### A target maximum zone-centre phonon frequency without LO shift among crystals of space group Fd-3m

We search 14 crystals of space group Fd-3m for one with a maximum zone-centre phonon frequency without LO shift of 225 cm⁻¹, within 20 cm⁻¹. One candidate at a time is calculated with PBE in the unnamed plane-wave code. Earlier calculations give the volume per atom of each candidate, as listed below.

```json
[
  {"candidate": "RbTe2O6", "volume per atom (Å³)": 16.216},
  {"candidate": "Ge3As4", "volume per atom (Å³)": 23.090},
  {"candidate": "CsSe2O6", "volume per atom (Å³)": 13.684},
  {"candidate": "SnS2", "volume per atom (Å³)": 24.471},
  {"candidate": "CsS2O6", "volume per atom (Å³)": 11.451},
  {"candidate": "NaAu", "volume per atom (Å³)": 20.579},
  {"candidate": "La2Si2O7", "volume per atom (Å³)": 11.602},
  {"candidate": "KTe2O6", "volume per atom (Å³)": 16.096},
  {"candidate": "NaTe2O6", "volume per atom (Å³)": 15.939},
  {"candidate": "MnTe2", "volume per atom (Å³)": 27.125},
  {"candidate": "LiAl", "volume per atom (Å³)": 16.051},
  {"candidate": "NaTl", "volume per atom (Å³)": 28.393},
  {"candidate": "AgPO3", "volume per atom (Å³)": 10.023},
  {"candidate": "Ge3Sb4", "volume per atom (Å³)": 29.378}
]
```

The choice is guided by earlier results for crystals of space group Fd-3m. In these, the crystals with a larger volume per atom mostly have a lower maximum zone-centre phonon frequency without LO shift.

1. We start with KTe2O6, which gives 549 cm⁻¹.
2. This is too high, so the next candidate should have a larger volume per atom. We take MnTe2, whose volume per atom is 27.125 Å³. It gives 229 cm⁻¹.

The result lies within the tolerance around the target, which makes this crystal the answer to the search.